### Searching crystals of space group P2_1/c for a target band gap

We calculate the band gap of 9 crystals of space group P2_1/c one by one with PBE in VASP until one reaches 3.12 eV within 0.10 eV. Earlier calculations give the mean nearest-neighbour distance of each candidate, as the following table lists.

```
candidate  mean nearest-neighbour distance (Å)
HfSiO4                                   1.840
MgSiO3                                   1.709
Ca2VInO6                                 2.016
GeSnN2                                   1.935
LaAgTeSe                                 2.784
HfGeO4                                   1.943
BaPbS2                                   2.876
WMoO4                                    1.981
LaNbO4                                   2.041
```

Among crystals of space group P2_1/c, a larger mean nearest-neighbour distance mostly goes with a smaller band gap, according to earlier results. The search uses this to pick the next candidate. Our first calculation, for GeSnN2, gives a band gap of 1.22 eV. Since the result is too low, the next candidate has a smaller mean nearest-neighbour distance. We choose MgSiO3 (1.709 Å) and obtain 4.64 eV. A linear estimate from the last two results places the target near a mean nearest-neighbour distance of 1.809 Å. The nearest remaining candidate is HfSiO4 (1.840 Å), which yields 3.10 eV. The value lies within the tolerance, so this is the crystal in question and no further candidates need checking.